Matching a wanted volume per atom for Zn2PBr (P3m1) by adjusting the share of Br replaced by Cl

Find the share of Br replaced by Cl for which the volume per atom of Zn2PBr (P3m1) is 21.608 Å³, to within 0.060 Å³. The volume per atom comes from PBEsol+D3(BJ) calculations in SIESTA 5.4.2. The available settings are 0, 33.3, 66.7 and 100 %. There are no runs at any other setting.

At 0 %, the result is 22.460 Å³. Too high at an extreme setting means the search can only move one way. The next run uses 66.7 % and returns 21.630 Å³. That meets the target of 21.608 Å³ within the tolerance, which ends the search.